### Finding the strain along [0001] under uniaxial stress at which TiCoSi (P-62m) has a desired uniaxial stress

Calculations with PET-OMat-S in UPET 0.3.1 were used to locate the strain along [0001] under uniaxial stress at which the uniaxial stress of TiCoSi (P-62m) came to 2.28 GPa, within 0.20 GPa. Only the settings -1.5, -0.75, +0.75 and +1.5 % were available for the calculations.

The search began at -1.5 %, which gave -2.36 GPa. The value obtained so far was too low. Since more stretching needs more tensile stress, the search moved to -0.75 %, which gave -1.21 GPa.

Drawing a straight line through the last two points gave an estimate of about +1.53 %. The nearest available setting was +1.5 %, which gave 2.42 GPa. The result was accordingly accepted as matching the target of 2.28 GPa, and the search was stopped.